### Search among crystals that contain antimony for a specified mean nearest-neighbour distance

Which of 10 crystals that contain antimony has a mean nearest-neighbour distance of 2.0747 Å, to within 0.0200 Å? Candidates are calculated one after another with LDA in VASP.

For all candidates, the mean atomic mass is available in advance, as shown below.

```
candidate      structure  mean atomic mass (u)
Cs2Zn2Sb2SeS5         Cm                  73.3
B4SbAs3               Cm                  48.7
Co3Ni3Sb2           P4mm                  74.5
PtSb2               Pa-3                 146.2
B2SbP                R3m                  43.6
AlSb            wurtzite                  74.4
NaSbF4              R-3m                  36.8
Zn4Si3GeSb8          P-4                  87.0
In3SbP2             P3m1                  88.0
CaMn2BiSb           P3m1                  96.1
```

Among crystals that contain antimony, earlier results indicate that a higher mean atomic mass mostly goes with a larger mean nearest-neighbour distance. The choice of candidates follows this trend.

The search begins with Cs2Zn2Sb2SeS5, for which the calculated mean nearest-neighbour distance is 2.5535 Å. Too high, so B2SbP is tried next, with a lower mean atomic mass of 43.6 u. Its result is 2.0167 Å. A straight line through the last two results puts the target at a mean atomic mass of about 46.8 u. Among the remaining candidates, B4SbAs3 comes nearest, with 48.7 u, and it gives 2.0698 Å. This crystal therefore meets the target of 2.0747 Å within the tolerance and is the one sought.